Calculations with PBEsol in Quantum ESPRESSO show at which strain along [001] under uniaxial stress the minimum direct gap of GaAlN2 (P-4m2) comes to 2.906 eV, within 0.005 eV. The calculations can be done at -3, -2, -1 and 0 % only.

A first run at 0 % gives 2.800 eV. The search started from an extreme setting. That run gave a value that was too low. All remaining settings therefore lie on one side. The next choice was -1 %, which gave 2.837 eV.

The last two runs define a straight line. It meets the target near -2.9 %. The nearest setting we can use is -3 %, which gives 2.905 eV. This is close enough to the target of 2.906 eV. The search stops here.